I searched 14 crystals of four elements for a mean nearest-neighbour distance of 2.604 Å, with a tolerance of 0.030 Å, calculating one candidate at a time with PBEsol in VASP 6.6.1.

I started from the mean atomic mass, which is known for all candidates:

```
candidate,mean atomic mass (u)
V2GaInO8 (P2),34.5
ScGaTl2Se4 (P2/m),104.9
CaZr2ZnO6 (P4/mmm),38.4
LiIn3Ni6Sb3 (P-6m2),82.2
MnFe2Co2Ni7 (Amm2),57.9
Cs2Ge2Br3Cl3 (Cm),75.7
TiNb2VSi4 (Pmm2),49.6
In5Au3Sn3Sb (Amm2),136.9
TaNbRu9W (P3m1),113.9
LiLaCdSb2 (Pmmm),100.4
Ga5InAs5P (P1),72.4
MnTl2GeTe4 (I-42m),130.8
AlGa3P2N2 (P3m1),40.8
Co2NiCu2Ru3 (C222),75.9
```

Among crystals of four elements, a higher mean atomic mass has mostly gone with a larger mean nearest-neighbour distance in earlier results. I relied on that when picking candidates.

1. First I calculated CaZr2ZnO6 and got 2.207 Å.
2. To bring the value up, LiIn3Ni6Sb3 is chosen for its higher mean atomic mass (82.2 u). Result: 2.614 Å.

This is the one, and the search ends here.